# Which of the crystals that contain calcium comes closest to a target volume per atom

Which of these 8 crystals that contain calcium has a volume per atom of 11.72 Å³, give or take 0.50 Å³? One candidate at a time, MACE-MPA-0 calculations in MACE 0.3.16 answer that. Below is the mean atomic mass of each candidate, which is known in advance.

```json
[
  {"candidate": "Ca4SbPO (I4mm)", "mean atomic mass (u)": 47.01},
  {"candidate": "SrCaHfTiO6 (I-4)", "mean atomic mass (u)": 45.00},
  {"candidate": "Ca2LaPC (P4mm)", "mean atomic mass (u)": 52.41},
  {"candidate": "CaTiO3 (R3m)", "mean atomic mass (u)": 27.19},
  {"candidate": "Ca2LaNbO6 (P4/mmm)", "mean atomic mass (u)": 40.80},
  {"candidate": "Sr2CaN2 (I4/mmm)", "mean atomic mass (u)": 48.67},
  {"candidate": "CaZrSO2 (P4/mmm)", "mean atomic mass (u)": 39.07},
  {"candidate": "CaMgSe2 (C2/m)", "mean atomic mass (u)": 55.58}
]
```

Earlier results for crystals that contain calcium show that those with a higher mean atomic mass mostly have a larger volume per atom, which helps guide the choice.

A first run on Ca2LaPC yields 24.69 Å³. To bring the value down, CaZrSO2 is next, as its mean atomic mass is lower (39.07 u). The result is 17.71 Å³. A straight line through the last two results puts the target at a mean atomic mass of about 27.62 u. Of those left, CaTiO3 comes nearest (27.19 u), and it gives 11.97 Å³. This crystal matches 11.72 Å³ within tolerance, which ends the search.